**Finding the biaxial strain in the (010) plane that gives Zr2Hf5N7 (C2/m) a target mean nearest-neighbour distance**

Using PET-OMAD-S in UPET, the biaxial strain in the (010) plane was adjusted from run to run to bring the mean nearest-neighbour distance of Zr2Hf5N7 (C2/m) to 2.241 Å, within 0.001 Å. The available settings are limited to -1, 0, +1 and +2 %.

The first run, at 0 %, gives 2.236 Å. The value so far is too low. Since stretching a crystal usually moves its atoms apart, the next run used +2 %, which gave 2.245 Å.

A straight line through the last two runs reaches the target at about +1.1 %. The nearest available setting is +1 %, which gives 2.241 Å. This is within the tolerance of the target, so the search ends here.